Candidates from a set of 11 crystals of space group R3m are calculated one at a time with LDA in CP2K, until one shows a maximum zone-centre phonon frequency without LO shift of 652.00 cm⁻¹ within 20.00 cm⁻¹.

For each candidate, the volume per atom is known from earlier calculations and appears in the table below.

```
candidate  volume per atom (Å³)
GaInSe2                    25.9
ZnCdSe2                    24.6
CaZnSeS                    25.5
MoAsBr                     19.2
GeBi2Se4                   26.2
Ga2SbAs                    25.0
AlBAs2                     17.7
MoSe2                      19.7
InAlSb2                    31.0
ZnSiN2                     10.2
KTiPCl                     20.8
```

We rely on earlier results for crystals of space group R3m, in which a larger volume per atom mostly accompanies a lower maximum zone-centre phonon frequency without LO shift, to select among the candidates.

The first candidate, MoAsBr, gives 311.15 cm⁻¹.

Since the result is too low, the next candidate has a smaller volume per atom. For ZnSiN2 (10.2 Å³), we obtain 1015.94 cm⁻¹.

The value exceeds the target, and we choose AlBAs2, whose volume per atom is larger at 17.7 Å³. It gives 643.64 cm⁻¹.

This crystal is the one sought, and the search ends.